**Si3CO8 (C2): setting the volume per atom with the biaxial strain in the (001) plane**

The question here is at which biaxial strain in the (001) plane the volume per atom of Si3CO8 (C2) reaches 11.396 Å³, within 0.030 Å³. We answer it with PBEsol calculations in GPAW 26.7.0. The available settings are limited to -1.5, -0.75, 0, +0.75 and +1.5 %.

Starting at 0 %, the result is 11.697 Å³. Our current value is too high, and stretching a crystal usually gives it more volume. The search therefore moves to -1.5 %, which gives 11.391 Å³.

That is within the tolerance, so the search ends here. Between the runs, the value would pass exactly 11.396 Å³ at about -1.475 %, judging by interpolation.